## WSe2 (single layer): finding the biaxial strain in its plane that gives the wanted ionisation energy

We look for the biaxial strain in its plane at which the ionisation energy of WSe2 (single layer) reaches 5.636 eV, within 0.009 eV, and answer this with HSE06 calculations in VASP. The crystal structures come from an earlier relaxation with PBEsol. At present the workflow accepts just the settings 0, +1, +2 and +4 %.

At 0 %, the first calculation yields 5.460 eV. Because the first run starts at the end of the available range and falls short of the target, the search continues only on the remaining side. Setting +2 % follows and yields 5.540 eV.

By a linear estimate, the target lies at about +4.4 %. The run at +4 %, the nearest available setting, gives 5.632 eV. The run at +4 % gives 5.632 eV and meets the target of 5.636 eV. The search takes three runs.